Calculations with PET-MAD-S 1.6 in UPET are used to determine the pressure at which SrZn2Sb2 (P-3m1) has a lattice parameter c of 7.5946 Å, within 0.0200 Å. Because the runs were restricted to 0, 2, 4, 6 and 8 GPa, intermediate settings are not considered here.

The search begins at 4 GPa, where the result is 7.4913 Å.

Given that pressure usually shortens the lattice parameters, and that the present value is too low, the setting 2 GPa follows. Its result is 7.5968 Å.

With this value inside the tolerance, no further runs are needed.

Between the runs, interpolation gives about 2.04 GPa as the setting for exactly 7.5946 Å.